Goal for GaGe2SbTe5 (P3m1): find the biaxial strain in the (0001) plane that gives a strain normal to the plane of −2.9 %, to within 0.3 %. Runs are done in VASP 6.6.1 at the rev-vdW-DF2 level. The available settings are -2.4, -1.2, +1.2 and +2.4 %, and no others can be run.

Run 1, at +1.2 %, yields −1.4 %.

So far the value is too high. Known from physics: a crystal that is stretched in a plane usually gets thinner across it. Next run uses +2.4 % and gives −2.9 %. Target reached, and the search ends after two runs.